The aim is to find the strain along [11-20] under uniaxial stress at which the mean nearest-neighbour distance of SiGe2Sn (P3m1) reaches 2.5119 Å, within 0.0003 Å. This is determined by calculations with PBE in the unnamed code. Only the settings -2.4, -1.2, 0, +1.2 and +2.4 % can be used for the runs.

The search was started at 0 %, where a value of 2.5102 Å was obtained.

As the result is too low and stretching a crystal usually moves its atoms apart, the search was moved accordingly. With +1.2 %, 2.5111 Å was obtained.

From a straight line through the last two points, the target is expected at approximately +2.3 %, so the nearest available setting, +2.4 %, was used next, giving 2.5119 Å.

With this result inside the tolerance, the search was concluded after three runs.